The aim of this series of runs is to find the strain along [001] under uniaxial stress at which the mean nearest-neighbour distance of NaLiV2Se4 (P2/m) reaches 2.611 Å, within 0.001 Å. Each run is a PBEsol calculation in GPAW 26.7.0. The settings available for runs are -0.75, 0, +0.75 and +1.5 %, and each run uses exactly one of them.

The initial run is made at 0 % and gives 2.605 Å. The result up to here was too low. Given that stretching a crystal usually moves its atoms apart, the appropriate next setting was +1.5 %, and it gave 2.611 Å. That result lies close enough to the target of 2.611 Å, and no further runs were needed.